## Band gap screening across crystals that contain germanium

Among 10 crystals that contain germanium, a crystal with a band gap of 3.72 eV ± 0.20 eV is sought. Candidates are calculated one by one with LAK in VASP 6.6.1. All structures had been relaxed with PBEsol before these calculations. For all candidates the mean atomic mass is available in advance, as listed below.

```
candidate         mean atomic mass (u)
SiGeSn2O8 (Cmmm)                    39
GeSn5 (P3m1)                       111
GeO2 (I4_1/amd)                     35
Ti4Si3Ge (P2/m)                     44
Si5GePb2 (Cm)                       78
Si7Ge (R3m)                         34
Ge2SiN4 (Pm)                        33
TiGeO4 (P-6m2)                      31
TiGeO4 (P2_1)                       31
SiGeO4 (I4_1md)                     27
```

Among crystals that contain germanium, a higher mean atomic mass mostly goes with a smaller band gap, according to earlier results. The choice of the next candidate follows this trend.

Run 1: SiGeSn2O8, band gap 2.47 eV. Too low. Moving to a lower mean atomic mass, TiGeO4 (P-6m2) (31 u) is calculated next and gives 4.65 eV. A straight line through the last two results puts the target at a mean atomic mass of about 34 u. Of the remaining candidates, Si7Ge comes nearest (34 u). It gives 1.11 eV. Below target, so the next choice is Ge2SiN4, with a lower mean atomic mass of 33 u. It yields 3.79 eV. This crystal satisfies the tolerance for the target value 3.72 eV, which ends the search after four runs.